Here the question was which of 12 crystals that contain tin reaches an elastic constant C12 of 126 GPa, to within 4 GPa. The candidates were done one after another with PET-OMat-S in UPET.

We already have the volume per atom of each candidate from previous calculations. They are:

```
candidate,volume per atom (Å³)
Si4Ge5Sn (I-4),23.3
Si12Sn3C (P3m1),21.1
Al3Ni4Sn (Im-3m),13.0
Nb2SnC (P6_3/mmc),16.1
SrSnSe2 (R-3m),30.0
Ni3Sn (Cu3Au type),12.9
Mg2PtSn (P6_3/mmc),19.9
Hf3Nb3SnSb (R3),20.2
PdSnSb2 (R3m),31.5
GeSnS2 (P4/mmm),22.7
CdSnP2 (P3m1),26.6
In3Sn (I4/mmm),27.7
```

For crystals that contain tin, earlier results suggest a trend: the volume per atom and the elastic constant C12 tend to move in opposite directions, so those with a larger volume per atom mostly have a lower elastic constant C12. This guides which one to pick. For the first run I took Nb2SnC, and the result is 85 GPa. That is too low, so the next candidate should have a smaller volume per atom: Ni3Sn, with a volume per atom of 12.9 Å³. It gives 126 GPa. This is close enough to the target of 126 GPa, so the search ends here, after two runs.